### Finding the pressure that gives Ge2SnPbTe5 (P3m1) its target lattice parameter c

This search fixes the pressure for which Ge2SnPbTe5 (P3m1) reaches a lattice parameter c of 16.961 Å, give or take 0.030 Å. Calculations: r2SCAN+rVV10, VASP. The setup allows runs at 0, 0.5, 1 and 2 GPa and at no other settings.

At 0.5 GPa the calculation returns 17.322 Å. We know that pressure usually shortens the lattice parameters. With the value too high, the next setting is 1 GPa, and it returns 17.175 Å. We fit a straight line to the last two runs, which hits the target near 1.73 GPa. The run at 2 GPa, closest to that, gives 16.954 Å. That is within the tolerance. The search takes three runs in total.